## Results of the minimum direct gap search over crystals that contain antimony

To find which of 9 crystals that contain antimony reaches a minimum direct gap of 0.647 eV (within 0.020 eV), I calculated candidates one after the other using PBE+D3(BJ) in CP2K 2026.2.

For guidance I had the mean atomic mass of all candidates already, as in this table.

```
candidate           mean atomic mass (u)
Al2GaSb3 (P3m1)                       81
KNa2SbCl6 (P4/m)                      42
InAlSb2 (P-4m2)                       96
GaB5Sb3N3 (C2)                        44
Sb2As2Te3S3 (C2/m)                    87
Al5Sb3AsP (R3m)                       61
AlB2SbP2 (P3m1)                       39
Al5Sb3As2 (I-4m2)                     65
B3SbP2 (Imm2)                         36
```

Earlier results for crystals that contain antimony show that those with a higher mean atomic mass mostly have a smaller minimum direct gap, so I used that to guide the choice.

I started with Al5Sb3AsP, which gave 0.362 eV. Since the result was too low, I moved to a crystal with a lower mean atomic mass, AlB2SbP2 (39 u), and got 0.642 eV. This one fits, and the search ended after two runs.